# Picking a crystal by its density from among crystals that contain niobium

The task: find among 9 crystals that contain niobium one whose density is 9.476 g/cm³, within 0.200 g/cm³. I worked through the candidates one at a time with PBEsol in VASP 6.6.1. The table gives the mean atomic mass of each candidate, which I knew beforehand:

```json
[
  {"candidate": "NbW3O8 (Cmmm)", "mean atomic mass (u)": 64.4},
  {"candidate": "TiNbV2S8 (Pm)", "mean atomic mass (u)": 41.6},
  {"candidate": "Sr2LaNbO6 (Fm-3m)", "mean atomic mass (u)": 50.3},
  {"candidate": "NbAg (Cmme)", "mean atomic mass (u)": 100.4},
  {"candidate": "Li3TaNb2O9 (Cmmm)", "mean atomic mass (u)": 35.4},
  {"candidate": "NbVIr2O8 (Immm)", "mean atomic mass (u)": 54.7},
  {"candidate": "NbVO4 (P-42_1m)", "mean atomic mass (u)": 34.6},
  {"candidate": "ZrNb (P2_1/m)", "mean atomic mass (u)": 92.1},
  {"candidate": "Hf3NbO8 (Amm2)", "mean atomic mass (u)": 63.0}
]
```

Among crystals that contain niobium, earlier results suggest that a higher mean atomic mass mostly goes with a higher density. That gave me a way to choose.

I began with NbAg and got 9.814 g/cm³. The value is too high, so the next candidate has a lower mean atomic mass: NbW3O8, at 64.4 u, giving 9.519 g/cm³. So this is the crystal the search was meant to find.